We seek the biaxial strain in the (0001) plane for which the volume per atom of ZnGeO3 (R3c) equals 9.189 Å³ within 0.020 Å³. The calculations are done with rigid-ion Morse using LAMMPS 22 Jul 2025. Calculations could be carried out at -2, -1, 0, +1 and +2 % and at no other settings.

The starting point is 0 %. It gives 9.447 Å³. The result so far is too high. It is known that stretching a crystal usually gives it more volume. The next run therefore uses -1 %. It gives 9.322 Å³. A linear estimate from the last two points puts the target near -2.1 %. We run at -2 %, the closest setting available. The result is 9.201 Å³. This value meets the target of 9.189 Å³ within the tolerance. The search is complete.